The target for PbSe (single layer) is a minimum direct gap of 1.218 eV, within 0.009 eV. The setting to find is the biaxial strain in its plane, and PBEsol calculations in FLEUR are used for it. The structures come from an earlier relaxation with PBE. The choice is limited to -1.2, 0, +1.2 and +2.4 %. Settings in between can't be run.

The search begins at +1.2 %, with a result of 1.284 eV. The value is above the target. To see which way the setting acts, we try −1.2 % and get 1.160 eV. The linear estimate from the last two runs is about −0.1 %. The closest available setting is 0 %, and it gives 1.224 eV. That matches 1.218 eV within the tolerance, so no more runs are needed.

Every calculation mentioned above appears below, in running order.

```
strain (%)  minimum direct gap (eV)
1.2                           1.284
−1.2                          1.160
0                             1.224
```